Finding the biaxial strain in the (001) plane that gives Zn2CdHgTe4 (Cm) the wanted minimum direct gap

Question: at which biaxial strain in the (001) plane does Zn2CdHgTe4 (Cm) reach a minimum direct gap of 0.81 eV, to within 0.01 eV? The answer comes from r2SCAN calculations run in GPAW. The available runs cover -1, -0.5, 0, +0.5 and +1 %, and nothing in between or beyond.

The search begins at 0 %, with a result of 0.85 eV. Too high so far. To see which way the value moves, we add a run at −0.5 %, which gives 0.86 eV.

The direction was wrong. Going the other way, the next run at +0.5 % gives 0.81 eV. That result is within the tolerance, which ends the search.